We want the pressure at which the lattice parameter b of TaNbO5 (Pm) reaches 3.77 Å, within 0.01 Å. PET-MAD-S 1.6+D3(BJ) calculations in UPET 0.3.1 answer this. We restrict the search to the settings we can compute, which are 0, 1.5, 3, 4.5 and 6 GPa.

The search starts at 1.5 GPa, with a result of 3.83 Å. Our current result is too high. Because pressure usually shortens the lattice parameters, we choose 4.5 GPa next. That run gives 3.80 Å.

We draw a straight line through the last two results. It hits the target near 7.5 GPa. We run at 6 GPa, the closest setting, and get 3.77 Å. The result is within the tolerance, so no further run is needed.